**The longitudinal speed of sound across crystals with the cubic perovskite structure: locating a target value**

We search 10 crystals with the cubic perovskite structure for one with a longitudinal speed of sound of 4.680 km/s within 0.080 km/s, calculating longitudinal speed of sound with PET-OMat-S in UPET 0.3.1 for one candidate at a time.

Earlier calculations give the volume per atom of each candidate:

```
candidate,volume per atom (Å³)
MoPbO3,13.7
KSnF3,21.1
PbTiO3,12.5
KCdF3,17.8
SrCuH3,10.7
KMnF3,15.5
CsSnF3,22.2
RbPbBr3,42.8
TiBiO3,12.5
HfPbO3,14.3
```

For crystals with the cubic perovskite structure, a lower longitudinal speed of sound is mostly found together with a larger volume per atom, according to earlier results. Candidates are chosen accordingly.

1. The first candidate, TiBiO3, gives a longitudinal speed of sound of 5.618 km/s.
2. The next candidate, KSnF3, has a larger volume per atom of 21.1 Å³, chosen because the last result was too high. Its result is 4.271 km/s.
3. Assuming a straight line through the last two results, the target lies at a volume per atom of about 18.5 Å³. KCdF3 (17.8 Å³) is closest and yields 4.640 km/s.

This is the crystal that was sought, and the search ends.